## Choice of biaxial strain in the (0001) plane for a required volume per atom in MgHgS2 (R3m)

The volume per atom of MgHgS2 (R3m) depends on the biaxial strain in the (0001) plane. Target: 24.77 Å³, tolerance 0.08 Å³. Each run is a PBEsol calculation in VASP. Runs are possible at -3, -1.5, 0, +1.5 and +3 % only.

We begin at 0 % and get 23.95 Å³.

The value so far is too low. Since stretching a crystal usually gives it more volume, the next setting is +3 %. It gives 24.73 Å³. This falls within the tolerance, and the search is done.